**The strain along [001] under uniaxial stress at which TiMo (Cmmm) reaches a given density of states near the Fermi level**

This part of the data set asks at which strain along [001] under uniaxial stress the density of states near the Fermi level of TiMo (Cmmm) reaches 1.35 states/eV per atom, within 0.01 states/eV per atom. The answer comes from calculations with PBEsol in FLEUR MaX-R8.1. Before these calculations, all structures were relaxed with a different method, r2SCAN. Calculations exist at -1.5, 0, +1.5 and +3 %. Settings in between were not run.

At 0 %, the first calculation gives 1.19 states/eV per atom. This is too low. With one run it is not yet clear which way to go, so a second run is made at -1.5 %. It gives 1.13 states/eV per atom. Following a straight line through the two most recent runs, the target would be met at roughly +4.0 %. At +3 %, the nearest setting, the result is 1.35 states/eV per atom. This meets the target of 1.35 states/eV per atom within the tolerance. The search took three runs in total.